The aim of this series of runs is to find the share of Te replaced by S at which the mean nearest-neighbour distance of In2TeSe (single layer) reaches 2.6138 Å, within 0.0080 Å. Each run is a PET-OMAD-S calculation in UPET. Because runs are possible only at 0, 33.3, 66.7 and 100 %, any setting outside this list lies beyond what the data set can address.

A first calculation at 0 % returns 2.7337 Å. The search began at one end of the settings, where the result turned out too high. Only one direction was left open after that, and the following run, at 66.7 %, gave 2.6104 Å. This is within the tolerance of the target, so the search ended here after two runs.